### Selecting among crystals that contain titanium by maximum zone-centre phonon frequency without LO shift

Target: a maximum zone-centre phonon frequency without LO shift of 488 cm⁻¹, within 10 cm⁻¹. Candidates: 8 crystals that contain titanium. Method: PET-OMAD-S in UPET, one crystal per run.

We already have the mean atomic mass for all candidates, as listed here.

```
candidate   structure  mean atomic mass (u)
TiNbC            P3m1                    51
HfTiVN3          P3m1                    53
HfTiTa2Si8         Pm                    68
YTi2S4I        P4/mmm                    55
TiAl3C3      P6_3/mmc                    24
ZrTiGe2          Pmmn                    71
Ti3SiB2      P6_3/mmc                    32
Ti4ZnSnN2       P-6m2                    50
```

For crystals that contain titanium, previous results indicate that the maximum zone-centre phonon frequency without LO shift mostly falls as the mean atomic mass rises: a higher mean atomic mass tends to mean a lower maximum zone-centre phonon frequency without LO shift. The choice of candidate follows this trend. Starting with ZrTiGe2, we obtain 297 cm⁻¹. The result falls short, so we pick HfTiVN3, with a lower mean atomic mass of 53 u. Its result is 601 cm⁻¹. A straight line through the last two results suggests a mean atomic mass near 60 u. YTi2S4I, at 55 u, is the nearest remaining candidate and yields 383 cm⁻¹. The search ends without a result. Its guiding rule points to a mean atomic mass in the range 53 u to 55 u, but the list of untried candidates contains nothing in that range. For reference, the closest value obtained was 383 cm⁻¹, for YTi2S4I.